The task is to locate the biaxial strain in the (10-10) plane for which the density of Cu7Ag (P-6m2) equals 9.033 g/cm³, with a tolerance of 0.010 g/cm³. All runs use EAM in LAMMPS 22 Jul 2025. Because the runs were restricted to -1.5, -0.75, 0, +0.75 and +1.5 %, intermediate settings are not considered here.

A first calculation is made at 0 % and gives 9.103 g/cm³. Given that stretching a crystal usually lowers its density, and that the present value is too high, the setting +1.5 % follows. Its result is 8.971 g/cm³.

According to a linear estimate from the last two runs, the target lies at about +0.80 %. A run at the nearest available setting, +0.75 %, gives 9.037 g/cm³. The result is close enough to the target value of 9.033 g/cm³, so the search ends after three runs.